Biaxial strain in the (110) plane and the in-plane stress of Si (diamond)

Calculations with PBEsol in VASP are used to determine the biaxial strain in the (110) plane at which Si (diamond) has an in-plane stress of 5.528 GPa, within 0.600 GPa. Because the runs were restricted to -3, -1.5, +1.5 and +3 %, intermediate settings are not considered here.

The search begins at -3 %, where the result is -6.151 GPa. It is known that more stretching needs more tensile stress. With the current value too low, the search therefore continues at -1.5 %, where the result is -3.166 GPa.

Drawing a straight line through the two most recent results puts the target near +2.9 %. The closest setting that can be used, +3 %, yields 5.784 GPa. In total three runs were needed, as this result falls within the tolerance.